**Lattice parameter c of MgAlInO4 (R3m) as a function of pressure**

The target is a lattice parameter c of 25.296 Å ± 0.010 Å for MgAlInO4 (R3m). The required pressure is found from MACE-MPA-0 runs in MACE. Calculations are available only at 0, 1.5, 3 and 4.5 GPa.

The run at 0 GPa returns 25.448 Å. Because pressure usually shortens the lattice parameters, a value that is too high points to 3 GPa. It gives 25.292 Å.

With this result within tolerance, the search for 25.296 Å ends. Interpolated, the setting for exactly 25.296 Å is about 2.92 GPa.